# Finding the biaxial strain in the (001) plane that gives In2O3 (Ia-3) a desired density

The aim here is to find the biaxial strain in the (001) plane at which In2O3 (Ia-3) has a density of 6.85 g/cm³ to within 0.02 g/cm³. We address this with MACE-MPA-0 in MACE 0.3.16. Runs are available at -2.4, -1.2, 0, +1.2 and +2.4 % and at no other settings.

At 0 %, the starting point, the result is 6.75 g/cm³. The value so far is too low. Since stretching a crystal usually lowers its density, the next run moved to -2.4 %, which gave 6.93 g/cm³.

Following a straight line through the two most recent runs, we expect the target around -1.3 %. At -1.2 %, the nearest available setting, we obtain 6.84 g/cm³. This meets the target: at -1.2 %, the result is 6.84 g/cm³, after three runs in total.